My question here is simple: what strain along [001] under uniaxial stress brings the Fermi velocity of Au2PdPt (P2/m) to 4.895 ×10⁵ m/s, give or take 0.006 ×10⁵ m/s? To find out, I ran PBE calculations in Quantum ESPRESSO 7.5. The settings available to me were limited to 0, +0.5, +1 and +1.5 %.

At +1 %, the result is 4.858 ×10⁵ m/s. The value is below the target. With only one point I cannot yet tell the direction, so my second run is at +1.5 %, giving 4.819 ×10⁵ m/s. Drawing a straight line through the last two results, I expect the target near +0.53 %. I ran the closest available setting, +0.5 %, and got 4.896 ×10⁵ m/s. With 4.896 ×10⁵ m/s at +0.5 %, I have reached 4.895 ×10⁵ m/s within the tolerance, after three runs.